This part of the work searches over pressure for Al5InN6 (P3m1) until its lattice parameter c matches 15.3144 Å to within 0.0200 Å, using PBEsol calculations in VASP 6.6.1. For now, the set of settings we can run is limited to 0, 5, 10, 15 and 20 GPa.

Starting from 0 GPa, we get 15.4560 Å. So far the result is too high. Since pressure usually shortens the lattice parameters, we moved to 10 GPa next, and that gave 15.2072 Å.

A linear estimate from the last two runs points to about 5.7 GPa. The nearest available setting is 5 GPa, and it gives 15.3255 Å. This meets the target of 15.3144 Å within the tolerance, and the search is finished.